Adjusting the thickness of a film with (11-20) faces to reach a wanted surface energy in InAlN2 (P3m1)

We want the thickness of a film with (11-20) faces at which InAlN2 (P3m1) has a surface energy of 1.320 J/m². A deviation of up to 0.004 J/m² is acceptable. The calculations use PBE in GPAW. The allowed settings are 5, 6.7, 8.3 and 10 Å, and no others.

Step 1: run at 6.7 Å. The value is 1.333 J/m². The result is above the target. To learn which way the value moves, we run at 5 Å. This gives 1.479 J/m². The direction was wrong. We switch to the other side and try 8.3 Å. This gives 1.322 J/m². The tolerance is met. The search took three runs.

The table below lists all runs described above. They appear in the order in which they were made.

```
thickness (Å)  surface energy (J/m²)
6.7                            1.333
5                              1.479
8.3                            1.322
```